The question is at which share of Te replaced by Se the transverse speed of sound of Cd4HgTe5 (Imm2) reaches 1.48 km/s, within 0.01 km/s. I answered it with PET-OMat-S+D3(BJ) calculations in UPET. You can't pick an arbitrary value here. Runs are possible only at 40, 60, 80 and 100 %.

I started at 40 %, which gives 1.42 km/s. Since the opening run sat at an extreme of the available settings and fell short, there is only one direction left to go. The next choice is therefore 80 %, which gives 1.47 km/s. That meets the target within the tolerance, and the search ends here.